### Strain along [110] under uniaxial stress needed for a chosen density in TiAl3 (I4/mmm)

We looked for the strain along [110] under uniaxial stress at which the density of TiAl3 (I4/mmm) comes to 3.312 g/cm³, allowing a tolerance of 0.005 g/cm³. Each run used PBE in SIESTA. Calculations are available only at the following settings: -2, -1, 0, +1 and +2 %.

The first run, at +1 %, gives 3.322 g/cm³. The value so far is too high. Since stretching a crystal usually lowers its density, the next setting to try is +2 %, which gives 3.296 g/cm³. No setting reaches the target within the tolerance. The target of 3.312 g/cm³ lies between the results for +1 % and +2 %, which are neighbours, but neither is close enough. The nearer one is +1 %, with 3.322 g/cm³. A straight line between the two results would hit the target at about +1.4 %.